Among 13 films with (110) faces, we seek one with an electron affinity of 3.9 eV to within 0.1 eV, calculating the electron affinity with HSE06+D3(BJ) in VASP 6.6.1 for one candidate at a time. The geometries used here were obtained from earlier relaxations with PBEsol.

Previously computed values of the band gap are collected for all candidates in the following table.

| candidate | crystal structure | film | band gap (eV) |
|---|---|---|---|
| SnC(110) | zinc blende | 5.3 Å, H-capped | 3.128 |
| Zn5Se2S3(110) | – | 10 Å, Se at the surface | 3.251 |
| AlSb(110) | zinc blende | 10.9 Å | 1.096 |
| LiCl(110) | rock salt | 7.2 Å | 6.388 |
| CuI(110) | zinc blende | 4.2 Å | 3.283 |
| SrTe(110) | rock salt | 4.7 Å | 2.975 |
| BAs(110) | – | 14 Å, As at the surface | 1.026 |
| Zn5S3O2(110) | – | 10 Å, O at the surface | 2.497 |
| InSb(110) | zinc blende | 11.5 Å | 1.179 |
| InAs(110) | zinc blende | 10.8 Å | 1.329 |
| LiAsSe2(110) | C2/m | 5.4 Å | 0.656 |
| CdGeAs2(110) | I-42d | 8.4 Å | 1.148 |
| ZnS(110) | zinc blende | 3.8 Å | 3.988 |

Earlier results for films with (110) faces indicate that those with a larger band gap mostly have a smaller electron affinity, and this trend guides the choice of candidates.

The initial calculation, for CuI(110), returns an electron affinity of 2.2 eV. As this falls short of the target, a crystal with a smaller band gap is chosen next: LiAsSe2(110), with 0.656 eV, which gives 4.8 eV. A straight line through the last two results places the target at a band gap of about 1.565 eV. Of the remaining candidates, InAs(110) (1.329 eV) comes closest and gives 3.9 eV. Agreement with 3.9 eV is achieved within the tolerance, identifying this crystal as the one sought.